For 12 crystals with the Heusler structure, the aim is to find one with a density of 8.82 g/cm³ (tolerance 0.20 g/cm³). The density was obtained one candidate at a time, using PBEsol in the unnamed code. The following table lists the mean atomic mass of the candidates, which is known beforehand.

```
candidate,mean atomic mass (u)
LiGa2Ge,54.75
VRuGe2,74.32
FeCo2Ge,61.59
ZrAlCd2,85.76
Zn2AgAu,108.90
MnAlCo2,49.95
TiAlRu2,69.25
AlCu2Au,87.76
TiCo2Ge,59.59
FeCo2Si,50.45
RuWMo2,119.20
TiNi2Pt,90.08
```

Among crystals with the Heusler structure, mean atomic mass and density mostly rise together according to earlier results. This trend was used to pick the next candidate.

A first calculation for LiGa2Ge yields 5.23 g/cm³. The value is too low. A candidate with a higher mean atomic mass, TiNi2Pt at 90.08 u, was calculated next and yields 11.81 g/cm³. A straight line through the last two results puts the target at a mean atomic mass of about 74.03 u. Of the remaining candidates, VRuGe2 comes nearest (74.32 u), and it gives 8.86 g/cm³. The search therefore stops here, since this is the crystal that was sought.